Target: a band gap of 0.89 eV, within 0.04 eV. Candidates: 13 crystals that contain mercury. Method: HSE06 in VASP 6.6.1, one candidate at a time. Before these calculations, all structures had been relaxed with PBE. The table lists the mean atomic mass of each candidate. These values are already known.

```
candidate           mean atomic mass (u)
Zn5HgTe4Se2 (P3m1)                  99.7
ZnHgSe2 (P3m1)                     106.0
CdHg2S3 (P3m1)                     101.6
Cd5HgTe4Se2 (P3m1)                 119.2
ZnHgSiS4 (I-4)                      60.3
Zn3Hg5SeS7 (P3m1)                   93.9
KHgSb (P-6m2)                      120.5
Hg2AsCl (P3m1)                     127.9
KHgBr3 (R3c)                        95.9
Mg2HgTe2S (P3m1)                    89.4
HgS (zinc blende)                  116.3
MgHgTeSe (R3m)                     107.9
ZnCd2HgTe2Se2 (Pm)                 113.0
```

The choice follows a trend seen in earlier results for crystals that contain mercury. When the mean atomic mass is higher, the band gap is mostly smaller.

The search begins with ZnHgSiS4, which gives 2.80 eV.

This is too high. So a crystal with a higher mean atomic mass is next: MgHgTeSe, with 107.9 u. It gives 0.90 eV.

This is the one that was looked for. The search stops after two runs.